Which of 12 films that contain indium has a surface energy of 0.992 J/m², within 0.030 J/m²? We calculate the surface energy with PBEsol in GPAW, one candidate at a time.

The table below gives the mean nearest-neighbour distance for each candidate, taken from earlier calculations.

| candidate | crystal structure | film | mean nearest-neighbour distance (Å) |
|---|---|---|---|
| Y4InN5(010) | Immm | 4.8 Å | 2.2662 |
| KIn3(110) | Fm-3m | 10.7 Å | 3.1475 |
| In2IBr(010) | Amm2 | 11.6 Å | 3.0197 |
| In3Pd2(11-20) | P-3m1 | 9.1 Å | 2.7120 |
| GaInTe2(11-20) | R-3m | 6.4 Å | 2.8092 |
| Al2Ga2InAs5(11-20) | R3m | 6.1 Å | 2.4705 |
| Ga2InSb3(11-20) | P3m1 | 6.6 Å | 2.6738 |
| InCd3(010) | Immm | 8.3 Å | 2.9095 |
| GaInTl2Se4(110) | P2/m | 17.0 Å | 2.6392 |
| Sc2Al3InN6(10-10) | P31m | 9.8 Å | 1.9162 |
| InTlS2(11-20) | R-3m | 7.7 Å | 2.6317 |
| AlGaInAs3(010) | Imm2 | 4.1 Å | 2.4448 |

Earlier results show that, for films that contain indium, the surface energy is mostly lower where the mean nearest-neighbour distance is larger. This is the rule we use to pick candidates. Our first calculation is for Sc2Al3InN6(10-10), with a result of 1.513 J/m². That is too high, so next we take a crystal with a larger mean nearest-neighbour distance: Y4InN5(010), whose mean nearest-neighbour distance is 2.2662 Å. It gives 0.995 J/m². This crystal matches the target of 0.992 J/m², so the search ends after two runs.